Problem: which of 11 elemental crystals has an elastic constant C12 of 168.88 GPa, within 9.00 GPa? The elastic constant C12 is calculated for one candidate at a time with AM05 in SIESTA 5.4.2.

The volume per atom of each candidate is known from earlier calculations and is listed in the table below.

| candidate | structure | volume per atom (Å³) |
|---|---|---|
| C | P6_3/mmc | 5.717 |
| Na | bcc | 36.675 |
| Ta | bcc | 17.659 |
| W | bcc | 15.721 |
| Co | fcc | 10.382 |
| Te | P3_221 | 33.341 |
| Ge | P6_3/mmc | 23.498 |
| Li | fcc | 20.128 |
| Ag | bcc | 17.012 |
| Pt | fcc | 14.924 |
| Mg | fcc | 22.636 |

Here we rely on earlier results for elemental crystals, in which a larger volume per atom mostly goes together with a lower elastic constant C12.

Starting with Te, the calculation gives an elastic constant C12 of 11.46 GPa. As the value falls short of the target, the next candidate should have a smaller volume per atom. This is Ta, at 17.659 Å³, which gives 169.06 GPa. With this crystal the search ends after two runs.